## Selecting among crystals of three elements by mean nearest-neighbour distance

There are 11 crystals of three elements to choose from. The aim is a mean nearest-neighbour distance of 3.17 Å, within 0.05 Å. Candidates are calculated one after the other with SCAN0 in VASP.

The following table gives one known value per candidate, the mean atomic mass.

```
candidate                   mean atomic mass (u)
CdGeN2 (I-42d)                                53
GaAlN2 (Cmmm)                                 31
LiAgSe (half-Heusler)                         65
Al2CdTe4 (P-42m)                              97
ZnAl2Te4 (P-42m)                              90
CdGeP2 (I-42d)                                62
LiAgS (half-Heusler)                          49
Li2SnTe3 (Imm2)                               86
CsPbBr3 (cubic perovskite)                   116
LiAgTe (half-Heusler)                         81
LiPbBr3 (cubic perovskite)                    91
```

We use a rule from earlier results for crystals of three elements. In these crystals, the mean nearest-neighbour distance mostly rises with the mean atomic mass. So a higher mean atomic mass points to a larger mean nearest-neighbour distance.

The first crystal tried is LiAgS. The result is 2.57 Å. This result is too low. A crystal with a higher mean atomic mass is tried next. That is Li2SnTe3, with a mean atomic mass of 86 u. It gives 2.72 Å. The value lies below the target. So the next candidate should have a higher mean atomic mass. We take CsPbBr3, whose mean atomic mass is 116 u. The result is 3.19 Å. This value is close enough to 3.17 Å. The search is complete after three runs.